## Which of the films that contain lanthanum meets a band gap target

Aim: among 12 films that contain lanthanum, find one with a band gap of 2.179 eV, within 0.100 eV. Candidates are calculated one by one with r2SCAN in the unnamed code. Earlier calculations give the following mean nearest-neighbour distance for the candidates.

| candidate | crystal structure | film | mean nearest-neighbour distance (Å) |
|---|---|---|---|
| LaTaO4(100) | I-4m2 | 10.0 Å | 2.005 |
| LaAs2(001) | P2_1/c | 15.2 Å | 2.668 |
| ThLa2Cd6(11-20) | – | 8 Å, La at the surface | 3.037 |
| La3LuO6(010) | Cm | 3.8 Å | 2.205 |
| LaCo2Ge(11-20) | R-3m | 8.1 Å | 2.430 |
| La2GaIn(110) | P4/mmm | 5.4 Å | 3.296 |
| La2SeNF(010) | C2/m | 8.1 Å | 2.408 |
| LaY3O6(11-20) | P3m1 | 5.6 Å | 2.192 |
| LaRu2As2(100) | I4/mmm | 6.3 Å | 2.552 |
| La2MgMnO6(11-20) | R-3 | 5.5 Å | 1.957 |
| LaBiTe2O(110) | P4/nmm | 8.5 Å | 2.635 |
| LaBiO4(001) | C2/c | 4.1 Å | 2.147 |

For films that contain lanthanum, mean nearest-neighbour distance and band gap have mostly moved in opposite directions in earlier results: a larger mean nearest-neighbour distance, a smaller band gap. Candidates are picked accordingly.

First run on La3LuO6(010): 3.203 eV. A larger mean nearest-neighbour distance should lower the result. Candidate LaRu2As2(100) (2.552 Å) gives 0.000 eV. The last two results, joined by a straight line, place the target near a mean nearest-neighbour distance of 2.316 Å. Of the remaining candidates, La2SeNF(010) (2.408 Å) is closest. Result 2.194 eV. That matches the target within tolerance. The search ends with this crystal.